Which of the crystals that contain cadmium reaches the wanted minimum direct gap

Among 10 crystals that contain cadmium, the one with a minimum direct gap of 3.43 eV, within 0.10 eV, was sought by calculating one candidate after another with PBE0 in VASP. The crystal structures used here had been relaxed beforehand with PBEsol. The mean atomic mass, already known for each candidate, is listed in the following table.

| candidate | mean atomic mass (u) |
|---|---|
| MgZnCd2Te4 (P3m1) | 103.1 |
| MgCdTe2 (P3m1) | 98.0 |
| CdTiO3 (R3c) | 41.7 |
| CdPbSeS (R3m) | 107.7 |
| ZnCdSi2O6 (R3) | 33.0 |
| CdHgS2 (P3m1) | 94.3 |
| MgZnCd2S4 (P3m1) | 55.3 |
| CdS (wurtzite) | 72.2 |
| Cd2TeSe (P3m1) | 107.8 |
| ZnCd2Te3 (Imm2) | 112.2 |

Since earlier results for crystals that contain cadmium mostly pair a higher mean atomic mass with a smaller minimum direct gap, candidates were chosen with this in mind. The first calculation, for ZnCdSi2O6, gives a minimum direct gap of 5.78 eV. The value is too high, which points to a crystal with a higher mean atomic mass, and CdHgS2, whose mean atomic mass is 94.3 u, yields 1.93 eV. A linear estimate based on the last two results suggests a mean atomic mass of about 70.4 u. The nearest remaining candidate is CdS, at 72.2 u, with a result of 2.93 eV. A linear estimate from the two latest results places the target near a mean atomic mass of 61.2 u, so MgZnCd2S4, whose mean atomic mass of 55.3 u is the closest among those remaining, is next. It gives 3.41 eV. The value is close enough to 3.43 eV to identify this crystal as the one sought, after four runs.